**Finding a given formation energy within crystals of space group R3m that contain carbon**

Which of 10 crystals of space group R3m that contain carbon has a formation energy of 0.5035 eV/atom, within 0.0800 eV/atom? The formation energy is calculated with PET-OMat-S in UPET, one candidate at a time. From earlier calculations, the candidates have the following volumes per atom:

| candidate | volume per atom (Å³) |
|---|---|
| Zn2Sn2C3 | 14.853 |
| ZrHf3CN3 | 12.018 |
| Si3Ge3C2 | 16.166 |
| Si3Ge3PbC | 20.619 |
| Zr2Nb3C2N3 | 11.694 |
| Ta2Si3Ge3C2 | 16.227 |
| SiSn2C | 21.835 |
| Ti2CN | 12.647 |
| Zr2Ti5C3N4 | 10.652 |
| Si7Ge4C3 | 16.362 |

The choice draws on earlier results for crystals of space group R3m that contain carbon: there, a larger volume per atom usually comes with a higher formation energy.

For Zr2Ti5C3N4, the first candidate, the formation energy comes out as -1.3712 eV/atom. The value falls short of the target, which points to a larger volume per atom. Ta2Si3Ge3C2, with 16.227 Å³, gives 0.3218 eV/atom. Drawing a straight line through the two latest points gives a volume per atom near 16.825 Å³, so Si7Ge4C3 (16.362 Å³) is next. It gives 0.3164 eV/atom. The result for Si7Ge4C3 moved away from the target, against the rule of thumb, so the volume per atom is not all that counts. The search goes on. Since the result lies below the target, Si3Ge3PbC comes next, with a larger volume per atom of 20.619 Å³. Its value is 0.3669 eV/atom. This is too low, so the next candidate has a larger volume per atom: SiSn2C, at 21.835 Å³. It gives 0.5459 eV/atom. With this result, the crystal sought is found after five runs.